## Screening crystals of space group Fm-3m by linear thermal expansion coefficient at 300 K

This entry identifies which of 11 crystals of space group Fm-3m has a linear thermal expansion coefficient at 300 K of 35.84 ×10⁻⁶/K, within 1.00 ×10⁻⁶/K. It calculates the linear thermal expansion coefficient at 300 K for one candidate at a time with PET-OMAD-S in UPET. For each candidate, the bulk modulus is already known from earlier calculations:

```
candidate  bulk modulus (GPa)
Cu6AuPt                171.92
Ba2ZrTiO6              160.32
Ba2RuH6                 42.17
Ba2ZnTeO6              126.26
Cs2NaScF6               38.25
RbKMg2F6                72.80
Sc6In2CN               103.46
TaNb3                  153.50
Li3Sb                   32.70
Nb3V                   148.31
Ba2NbAlO6              164.15
```

Earlier results for crystals of space group Fm-3m show that those with a higher bulk modulus mostly have a smaller linear thermal expansion coefficient at 300 K. This guides the choice of candidates. The first result, for Ba2ZrTiO6, is 10.24 ×10⁻⁶/K. The value is too low, so Li3Sb, with a lower bulk modulus of 32.70 GPa, comes next and gives 35.48 ×10⁻⁶/K. The search ends here, after two runs, with this crystal as the answer.